# NiRu (R-3m): density against biaxial strain in the (0001) plane

Problem: find the biaxial strain in the (0001) plane for which the density of NiRu (R-3m) equals 10.873 g/cm³ within a tolerance of 0.020 g/cm³. Calculations use PBE in VASP. Consider only -1.6, -0.8, 0 and +0.8 %, since runs at any other setting are not possible here.

At 0 %, the calculation yields 10.616 g/cm³.
The value so far is too low. Since stretching a crystal usually lowers its density, the next setting is -0.8 %. It gives 10.737 g/cm³.
Drawing a straight line through the last two results puts the target near -1.70 %. The closest setting available is -1.6 %. It gives 10.860 g/cm³.
The value is accepted. In total, three runs were made.